At which biaxial strain in the (111) plane does the density of AlAs (zinc blende) reach 3.85 g/cm³, within 0.01 g/cm³? I answer this with GFN1-xTB calculations in tblite 0.8.0. Runs are available at -2, -1, 0 and +1 % and at no other settings.

Run one, at −1 %: 3.95 g/cm³. Result so far: too high. It is known that stretching a crystal usually lowers its density, which points to 0 %. That run gives 3.90 g/cm³. Fitting a straight line to the last two runs, I expect the target near +1.0 %. The run at +1 %, the nearest option, gives 3.85 g/cm³. That is within the tolerance, so the search ends here.